### Matching a target formation energy within crystals of space group Cc

We calculate the formation energy of 8 crystals of space group Cc one by one with LDA in CP2K until one reaches −0.172 eV/atom within 0.030 eV/atom. The table shows the mean nearest-neighbour distance of every candidate, taken from earlier calculations.

```
candidate   mean nearest-neighbour distance (Å)
Si3Ge3N8                                  1.744
Si3GeSn2N8                                1.768
Al3BP4                                    2.152
BiSbTe3                                   2.923
BiSbSe3                                   2.704
BiSbS3                                    2.558
Na4SnO3                                   2.137
Ca2MgN2                                   2.196
```

Earlier results for crystals of space group Cc show that those with a larger mean nearest-neighbour distance mostly have a higher formation energy, and this guides the choice. The search begins with BiSbTe3. Its formation energy is −0.030 eV/atom. Too high. We therefore turn to BiSbSe3, whose mean nearest-neighbour distance is smaller at 2.704 Å, and obtain −0.171 eV/atom. This crystal meets the criterion, and the search closes.